Tuning the density of HfWO5 (Pmma) by pressure

This search varies the pressure for HfWO5 (Pmma). The target is a density of 8.73 g/cm³, give or take 0.02 g/cm³. The calculations use PET-MAD-S 1.6 in UPET. The runs are limited to 0, 2.5, 5 and 10 GPa.

The first run, at 0 GPa, gives 8.36 g/cm³. The current value is too low. The next setting follows from physics, because pressure raises the density. We choose 5 GPa. It yields 8.56 g/cm³. The last two runs, joined by a straight line, hit the target near 9.2 GPa. The closest available setting is 10 GPa, which gives 8.74 g/cm³. The target of 8.73 g/cm³ is reached at 10 GPa, where the value is 8.74 g/cm³.